**Determination of the strain along [111] under uniaxial stress at which CsPbBr3 (cubic perovskite) attains a prescribed volume per atom**

This problem asks for the strain along [111] under uniaxial stress that brings the volume per atom of CsPbBr3 (cubic perovskite) to 40.58 Å³, within 0.01 Å³. Each run is a PBEsol calculation in GPAW 26.7.0. The settings for which runs can be made are limited to -2.4, -1.6, -0.8 and 0 %. Values between or beyond these cannot be calculated.

Starting at 0 %, the calculation gives 40.63 Å³. The result so far is too high, and since stretching a crystal usually gives it more volume, the setting −1.6 % is the appropriate next step. It gives 40.52 Å³. The straight line through the two most recent results meets the target at roughly −0.73 %. At −0.8 %, the nearest setting available, the result is 40.58 Å³. This meets the target: at −0.8 %, the result is 40.58 Å³, after three runs in total.